The target is a density of 6.89 g/cm³ for KNaTa2O6 (Amm2), within 0.02 g/cm³, and the variable to adjust is the biaxial strain in the (100) plane. Each run was a calculation with SevenNet-0 in SevenNet. It should be said that runs could only be carried out at -1.5, 0, +1.5 and +3 %, and no intermediate settings were considered.

The search began with a run at 0 %, giving 6.71 g/cm³. It is known that stretching a crystal usually lowers its density. As the result up to this point was too low, this pointed towards -1.5 %, which gave 6.88 g/cm³. As this falls within the tolerance, no further runs were needed.